# Which of the crystals of space group P6_3mc comes closest to the wanted bulk modulus

The goal is a bulk modulus of 253.25 GPa, within 3.00 GPa, among 11 crystals of space group P6_3mc. The candidates are calculated one by one with PBE in the unnamed plane-wave code.

From previous calculations we already know the formation energy of each candidate. These values are listed here.

\begin{tabular}{lr}
\hline
candidate & formation energy (eV/atom) \\
\hline
MoC & 0.20 \\
CdS & -0.66 \\
TaSiC2 & 0.07 \\
MoSiC2 & 0.25 \\
SiC & -0.27 \\
ScGa2N3 & -0.79 \\
Ti2AlN3 & -1.27 \\
TiNbAlC & -0.69 \\
SiSnC2 & 0.41 \\
HfSiC2 & -0.08 \\
WC & 0.47 \\
\hline
\end{tabular}

Earlier results for crystals of space group P6_3mc show that those with a higher formation energy mostly have a higher bulk modulus, and this guides which candidate to try next.

The search begins with MoC, at 217.76 GPa. Below target. A candidate with a higher formation energy is taken: WC, formation energy = 0.47 eV/atom, giving 253.45 GPa. This crystal therefore fulfils the search, which ends after two runs.